For Si7Sn (P-43m), the question was which biaxial strain in the (001) plane would bring the maximum zone-centre phonon frequency without LO shift to 442.88 cm⁻¹, within 0.90 cm⁻¹. Runs with GFN1-xTB in tblite were made to settle it. Calculations were limited to the settings -1, -0.5, 0, +0.5 and +1 %.

We began at -1 % and obtained 452.31 cm⁻¹. With the first run at the end of the available range and its result too high, every remaining candidate lay on one side. We took 0 % next and obtained 443.20 cm⁻¹. This was within the tolerance of the target, and the search ended after two runs.